Searching films that contain germanium for a target density of states near the Fermi level

This search goes through 10 films that contain germanium one at a time, calculating the density of states near the Fermi level with PBEsol in VASP, until one reaches 0.8 states/eV per atom within 0.1 states/eV per atom. The mean nearest-neighbour distance of each candidate is already known from earlier calculations:

```
candidate	crystal structure	film	mean nearest-neighbour distance (Å)
TiNiSiGe(100)	Pmn2_1	7.7 Å	2.41
Pt2W5Si5Ge3(100)	–	8 Å, Pt at the surface	2.58
Ge4SnC(11-20)	P3m1	5.8 Å	2.24
CoGe(110)	CsCl type	12.2 Å	2.43
Pd2SiGe(010)	P2_1/m	6.9 Å	2.40
Ir3Si4Ge2(111)	–	10 Å, Ge at the surface	2.44
Sc2ZnAgGe2(10-10)	–	8 Å, Zn at the surface	2.65
NiPtSiGe(010)	Pmc2_1	5.9 Å	2.32
PtGe2(100)	Pnnm	11.5 Å	2.46
YTiGe(100)	P4/nmm	8.0 Å	2.73
```

The choice is guided by earlier results for films that contain germanium: in these, a larger mean nearest-neighbour distance usually comes with a higher density of states near the Fermi level.

1. First up is YTiGe(100): its density of states near the Fermi level comes out at 1.3 states/eV per atom.
2. The result is above the target, so we moved to PtGe2(100), whose mean nearest-neighbour distance is smaller at 2.46 Å. It gives 0.5 states/eV per atom.
3. Linearly, the target should lie at a mean nearest-neighbour distance of about 2.56 Å. The nearest remaining crystal is Pt2W5Si5Ge3(100) (2.58 Å), which gives 0.7 states/eV per atom.

This is the crystal sought, so the search ends here.